Adjusting biaxial strain in the (0001) plane to reach a target strain normal to the plane in ScSb3Te2Se4 (R3m)

This section finds the biaxial strain in the (0001) plane at which the strain normal to the plane of ScSb3Te2Se4 (R3m) comes to -0.51 %, within 0.09 %, using calculations with PBE+D3(BJ) in VASP 6.6.1. Calculations are available only at -1, -0.5, +0.5 and +1 %.

Starting at -0.5 %, the result is 0.42 %. The value found up to this point is too high. A crystal that is stretched in a plane usually gets thinner across it, so the search moves to +0.5 %, where the result is -0.49 %. This meets the target of -0.51 % within the tolerance, which ends the search.